Target mean nearest-neighbour distance of PtSi (Pnma): determination of the pressure

Calculations with PET-OMAD-S in UPET determine the pressure at which the mean nearest-neighbour distance of PtSi (Pnma) comes to 2.409 Å, within 0.001 Å. Settings other than 0, 4, 8 and 12 GPa are not available.

A first run at 0 GPa yields 2.417 Å. So far the value is too high, and pressure usually brings the atoms closer together. This points to 8 GPa, which gives 2.403 Å. By a straight line through the last two results, the target lies at about 4.6 GPa. Run at the nearest setting, 4 GPa: 2.409 Å. The result is within the tolerance, so the search stops here, after three runs.

The following table collects each run described, in chronological order.

```
pressure (GPa)  mean nearest-neighbour distance (Å)
0                                             2.417
8                                             2.403
4                                             2.409
```